### Finding the biaxial strain in the (001) plane that gives Ni6SiGe (P4/mmm) a target mean nearest-neighbour distance

Runs with PBEsol in VASP are used to find the biaxial strain in the (001) plane at which the mean nearest-neighbour distance of Ni6SiGe (P4/mmm) equals 2.4409 Å within 0.0020 Å. Calculations are available only at the following settings: -2, -1, 0, +1 and +2 %.

We start at -2 % and obtain 2.4212 Å.

The value so far is too low. Since stretching a crystal usually moves its atoms apart, the next run moves to 0 %, which gives 2.4473 Å.

The target lies between the results at -2 % and 0 %, so -1 % comes next. It gives 2.4416 Å.

The target is reached at -1 %, with 2.4416 Å, after three runs.

Exactly 2.4409 Å would follow at about -1.03 %, interpolated between the runs.